For PtTeS (Cm), the strain along [010] under uniaxial stress is varied until the mean nearest-neighbour distance comes within 0.0008 Å of 2.4826 Å, with each setting calculated in the unnamed code at the PBEsol level. The available settings are limited to -1.5, 0, +1.5 and +3 %, and no runs are possible at other values.

The search is started at 0 %, where 2.4875 Å is found. So far the result is too high. It is known that stretching a crystal usually moves its atoms apart. The search is therefore moved to -1.5 %, and 2.4822 Å is obtained. The target is thereby met within the tolerance, so no further runs are made.